To find a volume per atom of 13.11 Å³, within 0.10 Å³, among 14 crystals of space group P4mm that contain ruthenium, we calculate the volume per atom of single candidates in turn, with r2SCAN in VASP. The following table gives the mean atomic mass of all candidates, known before the search begins.

| candidate | mean atomic mass (u) |
|---|---|
| AlGaCu2Rh2Ru2 | 78.97 |
| TiTaCo3Ru3 | 88.60 |
| NiPtRu2 | 113.98 |
| AlCoCuRu | 62.63 |
| Ru4GeB | 81.29 |
| Ti2CuRu | 65.09 |
| Ru4BiP | 107.37 |
| CuRuMo2 | 89.13 |
| Al4CoRh2Ru | 59.22 |
| Ru4SbP | 92.84 |
| AlGaNi2Cu2Ru2 | 67.92 |
| Nb3Ru3CN5 | 55.33 |
| Ta2CrRuN2 | 90.50 |
| NbGaRhRu | 91.65 |

For crystals of space group P4mm that contain ruthenium, earlier results suggest that mean atomic mass and volume per atom mostly rise together. A candidate with a higher mean atomic mass is therefore likely to have a larger volume per atom, and we choose accordingly. The first candidate is NbGaRhRu, and its volume per atom comes out as 14.68 Å³. This is too high, so we turn to a crystal with a lower mean atomic mass: AlGaNi2Cu2Ru2, whose mean atomic mass is 67.92 u. It gives 12.21 Å³. By a straight-line estimate, we want a mean atomic mass of about 76.57 u. The remaining candidate closest to this is AlGaCu2Rh2Ru2, at 78.97 u, and it gives 13.06 Å³. The search is finished, since this crystal comes close enough to 13.11 Å³. It took three runs.